At which strain along [010] under uniaxial stress does the volume per atom of Al3InN4 (Cm) reach 11.57 Å³, within 0.01 Å³? This question is answered by calculations with r2SCAN in VASP. Each run must use one of the following settings: -1.5, -0.75, 0, +0.75 and +1.5 %.

The run at 0 % serves as a starting point and gives 11.61 Å³. The value obtained so far is too high. Since stretching a crystal usually gives it more volume, the next run uses -1.5 %, which gives 11.52 Å³.

A linear estimate from the last two runs places the target near -0.67 %. We therefore run at -0.75 %, the closest setting available, and obtain 11.57 Å³. This agrees with the target of 11.57 Å³ within the tolerance, which concludes the search after three runs.